Here we search for the thickness of a film with (100) faces that gives Mg4ZnO5 (C2/m) a mean nearest-neighbour distance of 2.040 Å, within 0.007 Å, using MACE-MPA-0+D3(BJ) in MACE. Keep in mind that runs can be done at 4.3, 8.6, 12.9 and 17.2 Å and nowhere in between.

At 4.3 Å, the first result is 1.888 Å. The first result, taken at an end of the range, was too low. That leaves settings on one side only, so we go on with 8.6 Å, which yields 1.988 Å. Right direction, but not far enough. The next run, at 12.9 Å, gives 2.018 Å. The step helped but was too short. Continuing to 17.2 Å gives 2.037 Å. That is close enough to the target of 2.040 Å, and we are done after four runs.

Here are all the runs from this text, in the order they were carried out.

```json
[
  {"thickness (Å)": 4.3, "mean nearest-neighbour distance (Å)": 1.888},
  {"thickness (Å)": 8.6, "mean nearest-neighbour distance (Å)": 1.988},
  {"thickness (Å)": 12.9, "mean nearest-neighbour distance (Å)": 2.018},
  {"thickness (Å)": 17.2, "mean nearest-neighbour distance (Å)": 2.037}
]
```